Out of 14 crystals that contain germanium, the search looks for one with a bulk modulus of 199 GPa ± 6 GPa. Each candidate is calculated in turn with LDA in SIESTA 5.4.2. The table below lists, for each candidate, the volume per atom obtained in earlier calculations.

```
candidate      structure  volume per atom (Å³)
GePbC2             P-6m2                17.351
ScNbSiGeO8         I-4m2                10.577
ZnGeAs2            I-42d                22.350
GePbC2             P-4m2                14.745
LiAlGe      half-Heusler                17.273
SiGe               P-3m1                21.240
HfTaGe2           P4/mmm                17.980
Si7Ge              P-43m                20.230
Al2GeTe4            R-3m                26.540
Ga2Ge2S5           P-3m1                18.477
GeSnO4              Cmmm                10.776
NbGe           rock salt                17.410
CoGe               P2_13                11.689
Mg2SiGeO6           C2/m                 8.504
```

Earlier results for crystals that contain germanium show that those with a larger volume per atom mostly have a lower bulk modulus. This guides the choice of the next candidate.

Calculated first, GePbC2 (P-6m2) has a bulk modulus of 73 GPa. This result is too low. A crystal with a smaller volume per atom is therefore next. This is Mg2SiGeO6, with a volume per atom of 8.504 Å³. It gives 202 GPa. The result is close enough to 199 GPa, so this is the crystal that was looked for. The search took two runs.